Searching crystals of space group R3m that contain arsenic for a given band gap

Among 12 crystals of space group R3m that contain arsenic, the search looks for one with a band gap of 0.27 eV (within 0.06 eV). Each candidate is calculated separately with r2SCAN+rVV10 in VASP 6.6.1. All crystal structures in this set come from an earlier relaxation with PBEsol.

Each candidate's mean atomic mass was available from the start and is listed below.

| candidate | mean atomic mass (u) |
|---|---|
| Ge6BiAs | 90.0 |
| ScGaAsP | 55.1 |
| GaTlAsP | 95.0 |
| BePbAs2 | 91.5 |
| Al2AsP | 40.0 |
| Ga2AsP | 61.3 |
| K3Li3AsP | 30.5 |
| AlGaSbAs | 73.3 |
| CdRuAs2 | 90.8 |
| AlIn3As4 | 83.9 |
| GaInAsN | 68.4 |
| SrAg4SbAs | 102.3 |

Among crystals of space group R3m that contain arsenic, earlier results suggest that the band gap mostly falls as the mean atomic mass rises. The search uses this to choose the next candidate. K3Li3AsP is calculated first, with a result of 1.56 eV. To bring the result down, the search picks a crystal with a higher mean atomic mass: AlGaSbAs (73.3 u). It gives 0.77 eV. Drawing a straight line through the last two points gives a mean atomic mass of roughly 100.4 u for the target, and the nearest remaining candidate, SrAg4SbAs (102.3 u), yields 0.00 eV. By a linear estimate from the last two results, the target corresponds to a mean atomic mass near 92.1 u. The closest remaining candidate is BePbAs2 (91.5 u), which yields 0.00 eV. Too low, so the next choice is AlIn3As4, whose mean atomic mass is lower (83.9 u). The result is 0.53 eV. A linear estimate from the last two results places the target near a mean atomic mass of 87.6 u. The closest remaining candidate is Ge6BiAs, at 90.0 u. It gives 0.00 eV. The search ends here without a match. Judging by the results so far and by the rule that guided the search, the wanted crystal should have a mean atomic mass between 83.9 u and 90.0 u, but none of the untried candidates lies in that range. The closest result was that of AlIn3As4, at 0.53 eV.